Picking out a crystal with the right longitudinal speed of sound from crystals that contain oxygen

The task is to pick, from 13 crystals that contain oxygen, a crystal whose longitudinal speed of sound is 5.07 km/s, give or take 0.20 km/s. Each candidate is calculated in turn with PBEsol, using Quantum ESPRESSO. Before we begin, it helps to look at the volume per atom of each candidate. The values come from earlier calculations and are shown below.

| candidate | volume per atom (Å³) |
|---|---|
| YAsO3 (R3m) | 17.137 |
| SrMoO4 (I4_1/a) | 14.332 |
| RbLaO2 (R-3m) | 19.315 |
| ZrO2 (P4_2/nmc) | 11.091 |
| CaCrO4 (I4_1/amd) | 13.497 |
| CaLi2GeO4 (I-42m) | 10.762 |
| LiAlO2 (R-3m) | 8.064 |
| Mg3CuO4 (Pm-3m) | 9.264 |
| Na2InH4ClO4 (P4/nmm) | 13.149 |
| MgSO4 (Cmcm) | 11.131 |
| MgZnAl4O8 (F-43m) | 9.508 |
| InNO3 (R3m) | 16.190 |
| YPO4 (I4_1/amd) | 11.884 |

Among crystals that contain oxygen, a larger volume per atom mostly goes together with a lower longitudinal speed of sound, as earlier results show. This gives us a useful hint for choosing the next candidate.

To begin, we calculate MgSO4 and obtain a longitudinal speed of sound of 6.82 km/s. To bring the value down, a crystal with a larger volume per atom is needed. SrMoO4, with a volume per atom of 14.332 Å³, gives 4.95 km/s. Because this result is within the tolerance, this crystal is the one we were looking for.